# Finding the pressure that gives InP (zinc blende) a target minimum direct gap

The minimum direct gap of InP (zinc blende) depends on the pressure, and the task is to find the setting at which it equals 0.80 eV within 0.02 eV. All calculations use WC in Elk. The crystal structures were not relaxed with the method used for the properties but, in a preceding step, with PBEsol. Only the settings 0, 2, 4 and 6 GPa are available for the runs.

At 2 GPa, the first run gives a value of 0.67 eV. This falls short of the target. To learn which way the setting has to go, a second run is made at 4 GPa, giving 0.80 eV. This result lies close enough to the target, so no further runs are needed.